The question here is which of 12 crystals of space group P-31c has a band gap on the k-point mesh of 3.6 eV, within 0.1 eV. The band gap on the k-point mesh is calculated with PBE+U in VASP, one candidate at a time. Zero stands for any gap under 0.1 eV. For each candidate the formation energy is already known from earlier calculations. These values are collected below.

| candidate | formation energy (eV/atom) |
|---|---|
| CdNiCuF6 | -2.19 |
| LiVCdF6 | -3.00 |
| NaMgNiF6 | -2.78 |
| ErCrTeO6 | -2.55 |
| NaSrNiF6 | -2.97 |
| SrMnCuF6 | -2.98 |
| TbVSeO6 | -2.36 |
| VCdAuF6 | -2.30 |
| FeAgPbF6 | -2.36 |
| NaCaNiF6 | -2.96 |
| Mg2CoF6 | -3.32 |
| MgNiAgF6 | -2.46 |

In earlier results for crystals of space group P-31c, the formation energy and the band gap on the k-point mesh mostly move in opposite directions, those with a higher formation energy having a smaller band gap on the k-point mesh. We follow this trend in choosing.

1. For ErCrTeO6, the first candidate, the result is 2.6 eV.
2. This is too low, so we turn to a crystal with a lower formation energy: NaMgNiF6, with -2.78 eV/atom. It gives 2.1 eV.
3. With NaMgNiF6 the result moved away from the target, so the formation energy does not account for everything. Since the result is too low, we move to LiVCdF6, whose formation energy of -3.00 eV/atom is lower. Its result is 2.6 eV.
4. The value lies below the target, so the next candidate should have a lower formation energy. We choose Mg2CoF6 (-3.32 eV/atom) and obtain 3.6 eV.

This crystal is the one we were looking for, found after four runs.